At which share of Mo replaced by Nb does the formation energy of PtMo3 (Pm-3n) reach -0.114 eV/atom, within 0.020 eV/atom? I answer this with r2SCAN calculations in VASP 6.6.1. My calculations cover 0, 16.7, 50, 83.3 and 100 % and nothing else.

The first run, at 16.7 %, gives -0.173 eV/atom. Too low so far. Since a single run does not fix the direction, I run at 50 % as well and get -0.307 eV/atom. The last two runs, joined by a straight line, point to about 2 %. I take 0 % as the nearest setting and obtain -0.113 eV/atom. With this, the search is done. The result is within the tolerance, and it took three runs.